Using PET-OMAD-S in UPET, we looked for the biaxial strain in the (001) plane at which the density of Sc5InN6 (C2/m) comes to 5.04 g/cm³, allowing a deviation of 0.01 g/cm³. Calculations are available only at -1.6, -0.8, 0, +0.8 and +1.6 %, so the answer is limited to these settings.

Starting at 0 %, we obtain 5.15 g/cm³. So far the result is too high. Because stretching a crystal usually lowers its density, the search continued with +0.8 % and obtained 5.10 g/cm³. A linear estimate from the last two runs points to about +1.76 %. We used +1.6 %, as near to this as possible, and found 5.04 g/cm³. That is close enough to the target, 5.04 g/cm³, and the search stops here after three runs.

Taken together, the runs described above are shown in the table below in the sequence in which they were done.

```
strain (%),density (g/cm³)
0,5.15
0.8,5.10
1.6,5.04
```